Among 12 crystals of three elements, we are looking for a volume per atom of 11.94 Å³, within 0.90 Å³, calculating one candidate after another with PBEsol in VASP.

For guidance we have the mean atomic mass of all candidates, as follows:

| candidate | structure | mean atomic mass (u) |
|---|---|---|
| Si5Sn3Pb6 | R3m | 124.27 |
| In5Sb3P2 | Imm2 | 100.13 |
| TiSiO4 | C2/m | 23.32 |
| MnFeB2 | I-4m2 | 33.10 |
| Ta2W2Mo3 | C2/m | 145.35 |
| Sn3SeS2 | I4/mmm | 83.20 |
| Cs3RbCl4 | Pm-3m | 78.25 |
| MgHfN2 | R-3m | 57.70 |
| WGeO5 | Pm | 48.07 |
| Rb2BrF | P4/mmm | 67.46 |
| Al3SbAs2 | C222_1 | 58.76 |
| ZnPbS2 | P-6m2 | 84.17 |

Earlier results for crystals of three elements show that those with a higher mean atomic mass mostly have a larger volume per atom. We use this to guide the choice.

Starting with Si5Sn3Pb6, we get a volume per atom of 31.34 Å³. The value is too high, so we went for MgHfN2, which has a lower mean atomic mass of 57.70 u. It gives 11.04 Å³. So this is the crystal we were looking for, and the search ends after two runs.